The question addressed here is which pressure yields a lattice parameter b of 8.973 Å for Si2GeO6 (C222), within 0.020 Å. It is answered by rigid-ion Morse calculations in LAMMPS. The set of settings for which runs are possible is limited to 0, 3, 6 and 12 GPa.

At 0 GPa, a value of 9.149 Å is obtained. The last value was found to be too high. This points to the side of 3 GPa, because pressure usually shortens the lattice parameters, and a value of 9.067 Å was obtained with that setting. A straight line through the last two results reaches the target at about 6.4 GPa. The nearest available setting, 6 GPa, gives 8.984 Å. The target value, 8.973 Å, is thus reached within the tolerance, and the search was stopped.

The calculations discussed in this section are collected below, listed in the order in which they were made.

```
pressure (GPa)  b (Å)
0               9.149
3               9.067
6               8.984
```